This section describes a search among 13 crystals that contain gallium for one whose band gap equals 2.76 eV, within 0.10 eV. Each candidate is calculated individually with LDA (VWN) in FLEUR MaX-R8.1. The geometries were taken from an earlier relaxation carried out with PBEsol. The table below gives the known mean atomic mass of every candidate.

| candidate | structure | mean atomic mass (u) |
|---|---|---|
| Al2GaN3 | P3m1 | 28 |
| AlGa2P3 | P3m1 | 43 |
| GdGa8Ru4 | I4/mmm | 86 |
| GaBiO3 | P6_3/mmc | 65 |
| MnGaSe2Br | P2/m | 73 |
| GaIn | CsCl type | 92 |
| Ga2AsP | P3m1 | 61 |
| GaInO3 | R3c | 47 |
| AlGaInP3 | P3m1 | 51 |
| ScGaO3 | R-3 | 33 |
| ScGaN2 | P3m1 | 36 |
| GaFe3 | Cu3Au type | 59 |
| Mn2GaB | Pmn2_1 | 48 |

In earlier results for crystals that contain gallium, those with a higher mean atomic mass have mostly shown a smaller band gap. The search makes use of this relation when selecting candidates. For ScGaO3, the first crystal considered, the calculation gives 4.13 eV. Being above the target, this result points to a crystal with a higher mean atomic mass. AlGaInP3, whose mean atomic mass is 51 u, gives 0.97 eV. The straight line through the two latest results reaches the target at a mean atomic mass near 41 u. AlGa2P3, whose mean atomic mass of 43 u is the closest among those left, gives 1.44 eV. This is too low, so a crystal with a lower mean atomic mass is chosen next: ScGaN2, with a mean atomic mass of 36 u. It gives 2.17 eV. The search ends without a match. Based on the results so far and the rule that guided the search, the wanted crystal should have a mean atomic mass between 33 u and 36 u, but none of the remaining candidates falls in that interval. After four runs, the closest result was that of ScGaN2, at 2.17 eV.